**Controlling the band gap of ZrHfO4 (P-4m2) by biaxial strain in the (001) plane**

For ZrHfO4 (P-4m2), we seek the biaxial strain in the (001) plane at which the band gap comes to 4.575 eV within 0.030 eV, using r2SCAN calculations in VASP 6.6.1. Calculations are available only at -1.2, 0, +1.2 and +2.4 %, so the answer must be chosen from these settings.

The search begins at 0 % with a value of 4.841 eV.

The value is too high so far, and the direction of change is not yet known, so +1.2 % is tried next. The result is 4.586 eV.

This meets the target of 4.575 eV within the tolerance, and no further runs are needed.